This run series determines the volume per atom at which the band gap of SnSe (rock salt) reaches 0.73 eV, within 0.01 eV. Each run is a PBEsol+D3(BJ) calculation in VASP. The available settings are limited to 26.309, 26.563, 27.271 and 28.907 Å³.

The starting setting is 28.907 Å³. The calculated value there is 0.41 eV. The first run used the setting at one end of the range, and its value is too low. Only settings on one side of it remain. The next run uses 26.563 Å³. It gives 0.73 eV. This meets the tolerance. The workflow ends the search.